Task: find the biaxial strain in the (0001) plane that brings the band gap of Sc3AlGa2N6 (P3m1) to 2.05 eV (tolerance 0.03 eV). Method: PBE, program: VASP 6.6.1. The set of settings for which results can be obtained is limited to -1.5, 0, +1.5 and +3 %.

At 0 %, the first run yields 2.55 eV. The value is too high, and the direction is not yet known. A second run at -1.5 % gives 2.65 eV. Moving away from the target. Reversing to +1.5 % yields 2.34 eV. From the last two runs, a straight line puts the target near +4.3 %. Taking the closest setting, +3 %, gives 2.05 eV. With 2.05 eV at +3 %, the condition is fulfilled after four runs.